The question is which biaxial strain in the (0001) plane brings the minimum direct gap of PtO2 (CdI2 type) to 4.118 eV, within 0.010 eV. Calculations with PBE0@PBE in GPAW 26.7.0 answer it. These calculations start from structures relaxed with PBE+D3(BJ). The set of possible settings is limited to 0, +1.2, +2.4 and +3.6 %.

Run one is at 0 %. It gives 4.150 eV. The first setting lay at the edge of the range. The resulting value was too high. The search could only continue in one direction. It continued with +2.4 %. The value there is 3.971 eV. The target lies between the results at 0 % and +2.4 %. The next run is at +1.2 %, between the two. It gives 4.122 eV. The result lies within the tolerance. No further runs are needed.